Finding the biaxial strain in the (0001) plane that gives GePbB2O6 (R-3) a chosen volume per atom

The volume per atom of GePbB2O6 (R-3) should come to 10.92 Å³, within 0.02 Å³. The question is which biaxial strain in the (0001) plane achieves this. Runs with PBEsol in VASP are used to find out. The search is limited to -3, -1.5, 0, +1.5 and +3 %. Runs cannot be made at any other setting.

At 0 %, the first calculation gives 11.02 Å³. So far the result is too high. Since stretching a crystal usually gives it more volume, the search moves to -1.5 %. That run gives 10.92 Å³. This is within the tolerance. The search ends.